A search among crystals of space group P-3m1 for a chosen density

In this section I look among 12 crystals of space group P-3m1 for one whose density is 16.110 g/cm³, to within 0.500 g/cm³. Each candidate was calculated in turn with MACE-MPA-0, using MACE 0.3.16. The table below gives the mean atomic mass of every candidate, which was known before the search began.

| candidate | mean atomic mass (u) |
|---|---|
| BaCu2GeO4 | 50.1 |
| Nb3CN2 | 53.1 |
| CoIr | 125.6 |
| AlPd2Si2 | 59.2 |
| LaTiAl2O6 | 33.7 |
| CaAl2Ge2 | 47.9 |
| Li2InRhO4 | 37.0 |
| TaNb2CN2 | 67.8 |
| Ni4Ag2Au3Sn3 | 116.5 |
| Pt3Mo2 | 155.4 |
| Ni2SnBi | 111.3 |
| Ti2CN4 | 23.4 |

My choice is guided by earlier results for crystals of space group P-3m1, in which those with a higher mean atomic mass mostly also show a higher density.

For Nb3CN2, the first candidate, I obtain 7.917 g/cm³. Too low. The next choice is therefore CoIr, with a higher mean atomic mass of 125.6 u. Its result is 16.020 g/cm³. This crystal is the one sought, and two runs were enough to find it.